# Selecting from crystals of space group P4/mmm by density

Which of 13 crystals of space group P4/mmm has a density of 4.10 g/cm³, within 0.50 g/cm³? We answer this by calculating the density with SevenNet-0 in SevenNet 0.13.0, one candidate after the other. The following table gives the known mean atomic mass of each candidate.

| candidate | mean atomic mass (u) |
|---|---|
| Al4Ni3Cu | 43.4 |
| Ba2LaTaO6 | 69.1 |
| HfTaCN | 96.4 |
| ScAl2GaP4 | 36.6 |
| FeHgPt2 | 161.6 |
| AgHgO | 108.2 |
| Ba2RuPbO6 | 67.9 |
| Ga2FePt | 97.6 |
| ScV4N5 | 31.9 |
| Y2VCrO6 | 37.7 |
| ScAlGa2O6 | 30.7 |
| NiPt2W | 158.2 |
| Ta2NbCo9 | 82.1 |

In earlier results for crystals of space group P4/mmm, the density has mostly been higher where the mean atomic mass is higher, so the mean atomic mass serves as a guide for picking candidates.

1. The first candidate is Ba2RuPbO6, and its density comes out as 7.37 g/cm³.
2. The result is above the target. We move to a crystal with a lower mean atomic mass, Y2VCrO6 at 37.7 u, and obtain 5.35 g/cm³.
3. The target lies below this result, so the search continues with ScAlGa2O6, which has a lower mean atomic mass of 30.7 u. It yields 4.32 g/cm³.

ScAlGa2O6 meets the target with 4.32 g/cm³, after three runs.